Among 11 films with (10-10) faces, I want the one whose surface energy comes to 2.0 J/m² within 0.1 J/m². The surface energy is calculated with PBE in the unnamed code, candidate by candidate.

From earlier calculations I already have the mean nearest-neighbour distance of each candidate:

| candidate | crystal structure | film | mean nearest-neighbour distance (Å) |
|---|---|---|---|
| TiReSi(10-10) | P-62m | 7.9 Å | 2.50 |
| TlBiTe2(10-10) | R-3m | 6.6 Å | 3.08 |
| Ti3Ta3Cu2Ru4(10-10) | P-3m1 | 3.8 Å | 2.47 |
| TaNb5N6(10-10) | P-62m | 13.3 Å | 2.18 |
| LiZrTa(10-10) | P6_3/mmc | 16.5 Å | 2.69 |
| Mg2CdO3(10-10) | P-3m1 | 5.4 Å | 1.97 |
| PdTe2(10-10) | CdI2 type | 14.2 Å | 2.69 |
| TaW2(10-10) | CdI2 type | 3.9 Å | 2.51 |
| CuAu5Sn6(10-10) | P-3m1 | 11.4 Å | 2.77 |
| LaInPt(10-10) | P-62m | 20.2 Å | 2.94 |
| Al5W(10-10) | P6_322 | 8.5 Å | 2.67 |

In earlier results for films with (10-10) faces, mean nearest-neighbour distances and surface energies mostly move in opposite directions, a larger mean nearest-neighbour distance with a lower surface energy. That guides which candidate I try. For Ti3Ta3Cu2Ru4(10-10), the first candidate, the surface energy is 2.3 J/m². That is above the target. I move to a larger mean nearest-neighbour distance and take TaW2(10-10) (2.51 Å), which gives 3.3 J/m². The result for TaW2(10-10) moved away from the target, against the rule of thumb, so mean nearest-neighbour distance is not all that counts. I carry on. Since the value is too high, I pick LaInPt(10-10), whose mean nearest-neighbour distance is larger at 2.94 Å. Result: 1.0 J/m². A straight line through the last two results puts the target at a mean nearest-neighbour distance of about 2.75 Å. Of the candidates left, CuAu5Sn6(10-10) is nearest (2.77 Å), and it gives 0.6 J/m². CuAu5Sn6(10-10) does not follow the guide: its result is further off. So mean nearest-neighbour distance is not the only thing that matters, and I continue. Since the value is too low, I pick Al5W(10-10), whose mean nearest-neighbour distance is smaller at 2.67 Å. Result: 2.0 J/m². This is the crystal sought. Search finished after five runs.